The task is to find one of 11 crystals that contain magnesium whose minimum direct gap is 3.5 eV, within 0.2 eV. The minimum direct gap is obtained from calculations with PBEsol in Quantum ESPRESSO, made for a single candidate at a time.

The formation energy of each candidate is already known from earlier calculations and is listed in the following table.

| candidate | structure | formation energy (eV/atom) |
|---|---|---|
| Mg3ZnF8 | C2/m | -3.23 |
| MgZnGa4O8 | F-43m | -2.04 |
| Mg2GeO4 | I-42d | -2.35 |
| BaNa2MgP2O8 | P-3m1 | -2.65 |
| Mg4ZnO5 | R-3m | -2.50 |
| MgCd4Se4S | Imm2 | -0.71 |
| MgZn2O3 | Cm | -1.86 |
| MgTe | NiAs type | -0.84 |
| MgGeAs2 | I-42d | -0.23 |
| Mg2Cd4Te5Se | Pmm2 | -0.54 |
| Mg3Zn3W2N8 | Pm | -0.65 |

Earlier results for crystals that contain magnesium show that those with a higher formation energy mostly have a smaller minimum direct gap. This guides the choice among the candidates. The search starts with MgZn2O3, and the result is 1.4 eV. To raise the result, a crystal with a lower formation energy is chosen, namely Mg3ZnF8 at -3.23 eV/atom, and it yields 5.7 eV. A straight line through the last two results puts the target at a formation energy of about -2.53 eV/atom. Of the candidates left, Mg4ZnO5 comes nearest, with -2.50 eV/atom, and it gives 3.4 eV. That agrees with 3.5 eV within the tolerance, so this crystal is the one we were looking for.